**The biaxial strain in the (0001) plane at which Hf3Ge3N8 (P-6) attains a prescribed strain normal to the plane**

This search seeks the biaxial strain in the (0001) plane for which the strain normal to the plane of Hf3Ge3N8 (P-6) equals 1.50 % within 0.10 %. All runs are PET-OMat-S calculations in UPET 0.3.1. Only the settings -2, -1, +1 and +2 % are available for calculation.

At −1 %, the first run yields 0.72 %. The last result was too low. The relevant physical fact is that a crystal that is stretched in a plane usually gets thinner across it. Accordingly, −2 % was chosen next. This run gave 1.47 %. This result matches the target of 1.50 % within the tolerance. The search ends here, after two runs.